**Finding a crystal with the right formation energy among crystals that contain mercury**

Among 11 crystals that contain mercury, we are looking for one with a formation energy of −0.164 eV/atom, within 0.030 eV/atom. We compute the formation energy for one crystal after another, using PBEsol in GPAW.

The mean atomic mass is known for each crystal on the list:

```
candidate               mean atomic mass (u)
Sr2CaHg3 (P-3m1)                         136
ZnHgS2 (Pmn2_1)                           83
Ag2HgSnSe2S2 (C2)                         95
Be2HgSeS2 (Imm2)                          60
Hg5Sb (R32)                              187
Hg3Te2S (P-3m1)                          148
Ba2Ca2HgPd3O8 (P4/mmm)                    63
Cu2HgSiTe3Se (Cc)                        102
ZnCd2HgSe3S (Pm)                          95
Be4HgTe5 (I-4m2)                          87
Ti2HgSn (Pmmm)                           104
```

To choose the next candidate, we lean on earlier results for crystals that contain mercury, which show that those with a higher mean atomic mass mostly have a higher formation energy.

First up is Sr2CaHg3, with a formation energy of −0.575 eV/atom. As the result falls short of the target, Hg5Sb, with a higher mean atomic mass of 187 u, is calculated next and gives 0.088 eV/atom. The result exceeds the target. The next choice, Hg3Te2S, has a lower mean atomic mass of 148 u and gives −0.068 eV/atom. After three runs, the picture is this. Based on our results and the rule behind the search, the wanted crystal should have a mean atomic mass between 136 u and 148 u. When we check the untried candidates, not one of them has a mean atomic mass in that interval. So we close the search without finding it. For reference, the closest value we saw was Hg3Te2S's, −0.068 eV/atom.